Searching crystals of space group P-42_1m for a given mean nearest-neighbour distance

One of 9 crystals of space group P-42_1m is to be found whose mean nearest-neighbour distance is 1.9113 Å, to within 0.0400 Å. PET-OMAD-S calculations in UPET treat one candidate at a time. Known beforehand is the mean atomic mass of every candidate:

| candidate | mean atomic mass (u) |
|---|---|
| YAgTe2 | 113.0 |
| MgTaNbO6 | 43.8 |
| HfSnO4 | 60.2 |
| ZnWSe4 | 94.2 |
| TiGeO4 | 30.7 |
| BaSe3 | 93.6 |
| BaTe3 | 130.0 |
| SiGeO4 | 27.5 |
| BaS3 | 58.4 |

The choice uses a trend from earlier results for crystals of space group P-42_1m: where the mean atomic mass is higher, the mean nearest-neighbour distance is mostly larger.

Starting with ZnWSe4, the calculation gives 2.4246 Å. Since the value is too high, the next candidate has a lower mean atomic mass: BaS3, with 58.4 u. Result: 2.3618 Å. To lower the result, the next crystal has a lower mean atomic mass: SiGeO4, 27.5 u, giving 1.7933 Å. By a straight line through the last two points, the target lies near a mean atomic mass of 33.9 u. TiGeO4, with 30.7 u, comes closest and gives 1.9030 Å. The search is over: this is the crystal sought. Total: four runs.